For AgSn3 (Cu3Au type), we search for the shear strain between [001] and [110] that brings the Fermi velocity to 8.10 ×10⁵ m/s, within 0.02 ×10⁵ m/s. Each run uses PBE in GPAW 26.7.0. The available runs use 0, +1.5, +3 and +4.5 %, and nothing lies in between.

At 0 %, the first calculation yields 8.28 ×10⁵ m/s.
The search starts at the end of the available range, but the value there is too high. As a result, every remaining candidate lies on one side, and +1.5 % comes next. It yields 8.23 ×10⁵ m/s.
A straight line through the last two runs reaches the target at about +5.4 %. The nearest available setting is +4.5 %, and it gives 7.94 ×10⁵ m/s.
A linear estimate from the last two runs puts the target near +2.8 %. We run the nearest available setting, +3 %, and obtain 8.10 ×10⁵ m/s.
With this value inside the tolerance, no further run is needed.

The next table sums up the runs in the order in which the text describes them.

| strain (%) | mean Fermi velocity (×10⁵ m/s) |
|---|---|
| 0 | 8.28 |
| 1.5 | 8.23 |
| 4.5 | 7.94 |
| 3 | 8.10 |